Sought: a crystal among 16 crystals of three elements with a mean nearest-neighbour distance of 1.54 Å, to within 0.04 Å. Calculations use MACE-MPA-0+D3(BJ) in MACE, one candidate after another. Each candidate comes with a known mean atomic mass:

```
candidate,structure,mean atomic mass (u)
TaAlO4,I-4m2,45
MgZnTe2,R3m,86
YTaO4,P2/c,56
CaZn3O4,Amm2,38
Mo4Se7S,P3m1,81
ZnSn7O8,I4mm,64
W2Se3S,C2/m,106
ZrSi2O6,C222,27
BC2N,P222_1,12
GaIn3P4,P-4m2,67
Ga2GeS,I-42d,61
Bi2SeO2,I4/mmm,106
GeSn3O8,P3,46
Al2SeS,P-6m2,41
Bi4Te3Se3,Pm,146
Al2PN,P-6m2,25
```

Among crystals of three elements, a higher mean atomic mass mostly goes with a larger mean nearest-neighbour distance, according to earlier results. The choice of candidate follows this.

Calculated first, GaIn3P4 gives a mean nearest-neighbour distance of 2.50 Å.

Since the value is too high, Al2PN follows, with its lower mean atomic mass of 25 u. The result is 2.10 Å.

The result is too high. Next is BC2N, whose mean atomic mass is lower at 12 u, and it gives 1.55 Å.

This crystal meets the target within the tolerance, which ends the search.